At which biaxial strain in the (0001) plane does the minimum direct gap of BiTeCl (P6_3mc) come to 1.07 eV, within a tolerance of 0.01 eV? To answer this, a series of LDA calculations was run in FLEUR. Structural relaxation had been performed earlier with PBE+D3(BJ), and the resulting crystal structures were used as they were. Calculations are available only at 0, +1.5, +3 and +4.5 %, so the answer can be given only in terms of these settings.

The first setting tried is +4.5 %, which gives 0.89 eV. With the first run at one end of the range producing a value that was too low, only settings lying on one side were left to examine. Of these, +1.5 % came next, and the result was 0.97 eV.

This is closer to the target but still short of it, and the search therefore continues in the same direction at 0 %, which yields 1.08 eV. The result is thus within the tolerance, which concludes the search after three runs. By interpolation between the runs, a value of exactly 1.07 eV corresponds to a setting of about +0.14 %.